A search of crystals with the wurtzite structure for a specified band gap

The task was to identify which of 14 crystals with the wurtzite structure has a band gap of 2.22 eV within 0.20 eV. The band gap was computed successively for individual candidates with WC in GPAW. The volume per atom of each candidate, known from earlier calculations, is listed in the following table.

```
candidate	volume per atom (Å³)
SiC	10.4
BP	11.6
CdSe	28.1
SnC	15.9
InAs	28.1
AlN	10.5
CdTe	33.9
InN	15.4
BN	5.9
HgTe	34.7
LiCl	20.6
BeTe	22.1
GaN	11.8
InP	25.3
```

The choice of candidates was guided by earlier results for crystals with the wurtzite structure, in which a larger volume per atom mostly goes with a smaller band gap.

For HgTe, the first candidate, the calculation yields 0.00 eV. As the result falls short of the target, we turned to a crystal with a smaller volume per atom, namely InP (25.3 Å³), which yields 0.62 eV. To raise the result, we selected a crystal with a smaller volume per atom: SnC, at 15.9 Å³. Its calculation yields 0.94 eV. Since the result is too low, SiC, whose volume per atom is smaller at 10.4 Å³, was calculated next, giving 2.16 eV. The result lies within the tolerance, and this crystal is therefore the one sought.